Calculations with PBE+rVV10L in VASP were used to find the biaxial strain in the (100) plane at which the effective electron mass of BaSrHf2O6 (Pmm2) came to 0.588 mₑ, to within 0.006 mₑ. The crystal structures had been relaxed with PBE before these calculations. Runs were available for 0, +1, +2 and +3 %, and only for these.

A first run was made at 0 %. It gave 0.479 mₑ.

Next came +1 %, which gave 0.494 mₑ. It was chosen because the first run, made at an extreme setting, had given a value that was too low, leaving settings on one side only.

A further step in the same direction, to +2 %, gave 0.546 mₑ.

A straight line through the last two runs reached the target at about +2.8 %. The nearest available setting was +3 %, which gave 0.592 mₑ.

Since this met the target within the tolerance, the search was complete after four runs.